For Al3InAs4 (P-43m), the pressure is varied until the density comes to 4.261 g/cm³ within 0.020 g/cm³. Runs use the unnamed code with r2SCAN. The available settings are 0, 1.5, 3 and 6 GPa. Runs at other settings are not possible.

Starting at 6 GPa, the result is 4.580 g/cm³. It is known that pressure raises the density. As the value so far is too high, 1.5 GPa is chosen next and yields 4.348 g/cm³. Drawing a straight line through the last two runs puts the target at about -0.2 GPa. The run at 0 GPa, nearest to it, gives 4.261 g/cm³. That is close enough to 4.261 g/cm³, and no further runs are made.